### Selecting one of the crystals that contain germanium by its minimum direct gap

The search covers 10 crystals that contain germanium. The goal is a minimum direct gap of 1.8 eV, within 0.1 eV. Each candidate is calculated in turn with PBEsol in SIESTA.

The mean atomic mass of each candidate is listed below. These values are already known.

```
candidate	structure	mean atomic mass (u)
Si4GeC5	I-4	24.5
PtGeO3	Cc	63.1
Ge3Sn2Te3S2	Cm	90.2
Al4GeO8	C2/m	23.7
TaInGe2O6	P4/mmm	53.7
ZnGe2O5	Cmcm	36.3
La2MgGeO6	P4/mmm	47.1
Si3Ge2	R3m	45.9
Si2GeSnO8	P3m1	31.3
HfSi2GeO8	P3m1	36.3
```

The candidates are crystals that contain germanium. In earlier results for such crystals, a higher mean atomic mass mostly went with a smaller minimum direct gap. This rule guides the search. First comes PtGeO3, with a minimum direct gap of 0.7 eV. That is too low. The next candidate has a lower mean atomic mass. It is Si3Ge2, at 45.9 u, and it gives 1.0 eV. The result lies below the target. Next is ZnGe2O5, with a lower mean atomic mass of 36.3 u. It gives 1.8 eV. Its value meets the target of 1.8 eV. This is the crystal that was looked for.